Among 11 crystals that contain cadmium, we search for one with a band gap of 2.44 eV, within 0.10 eV, calculating each candidate in turn with HSE06 in the unnamed code.

The following table gives the known mean atomic mass of each candidate.

| candidate | mean atomic mass (u) |
|---|---|
| CdO (wurtzite) | 64.2 |
| CdGeN2 (Pna2_1) | 53.3 |
| CdAg2SnTe3S (P1) | 107.7 |
| Mg2CdHg2Te5 (I-4m2) | 120.0 |
| Zn3CdSe4 (Cm) | 78.1 |
| Sr3CdO4 (Pm-3m) | 54.9 |
| Cd2SiO4 (I4/mmm) | 45.3 |
| AlCdSbTe (R3m) | 97.2 |
| ZrCdO3 (R-3) | 50.3 |
| Zr4Ti4CdAg3 (I4mm) | 82.7 |
| CdPd (CsCl type) | 109.4 |

Earlier results for crystals that contain cadmium show that those with a higher mean atomic mass mostly have a smaller band gap. This trend guides the choice of candidates.

Zr4Ti4CdAg3 goes first, with a band gap of 0.00 eV. Too low. We turn to Cd2SiO4, whose mean atomic mass is lower at 45.3 u, and obtain 2.39 eV. This crystal fits the target, and the search finishes after two runs.